Which share of Hf replaced by Ti gives HfNiSn (half-Heusler) a volume per atom of 16.90 Å³, within 0.08 Å³? Each run is a PET-OMAD-S calculation in UPET 0.3.1. Runs are limited to 0, 25, 50, 75 and 100 %.

Starting at 0 %, the result is 18.39 Å³. First run at an extreme setting: the value is too high. All remaining settings lie on one side of it. Next is 50 %, with a result of 17.65 Å³. Right direction, not far enough. Next at 100 %: 16.85 Å³. That is near enough to 16.90 Å³, so the search ends after three runs.